Which pressure gives B2PN (Pmm2) a lattice parameter b of 6.7963 Å? The tolerance is 0.0100 Å. Runs with rev-vdW-DF2 in Quantum ESPRESSO settle this. Only the settings 0, 0.5, 1 and 1.5 GPa are available for runs.

Run one is at 0 GPa. It gives 7.0074 Å. The value so far is too high. It is known that pressure usually shortens the lattice parameters. The next setting is chosen on the side this points to. That setting is 0.5 GPa. It gives 6.8947 Å. The last two runs define a straight line. It meets the target at about 0.94 GPa. At 1 GPa, the nearest setting, the value is 6.7974 Å. This is close enough to the target. No further runs are needed.